## A crystal with a chosen formation energy from among crystals of three elements

Using the unnamed code with r2SCAN, we calculate the formation energy of 13 crystals of three elements, one at a time, until one reaches −0.435 eV/atom within 0.100 eV/atom.

Earlier calculations provide the following mean nearest-neighbour distances for the candidates.

```
candidate     structure  mean nearest-neighbour distance (Å)
TaNbC2              P-6                                 2.16
NbMoN2             Pmm2                                 2.20
In2SbP              R3m                                 2.63
Ti2Sn3O10      P4_2/mnm                                 1.99
Ca2VO4           I4/mmm                                 2.00
Ga3As2P            Imm2                                 2.39
Ti3NbMn4           C2/m                                 2.56
Al3BiO6              R3                                 1.92
NiSiAs     half-Heusler                                 2.44
MgTaPt2          P4/mmm                                 2.79
K3MoBr6           Fm-3m                                 2.92
PdPtTe4           P-3m1                                 2.71
NbW3O8               Cm                                 1.94
```

We are guided by a trend from earlier results for crystals of three elements: a larger mean nearest-neighbour distance mostly comes with a higher formation energy.

The first candidate is NbMoN2, with a formation energy of −0.884 eV/atom. The value is too low, and Ga3As2P, having a larger mean nearest-neighbour distance of 2.39 Å, is therefore examined. It gives −0.477 eV/atom. That matches the target of −0.435 eV/atom, so this is the crystal sought.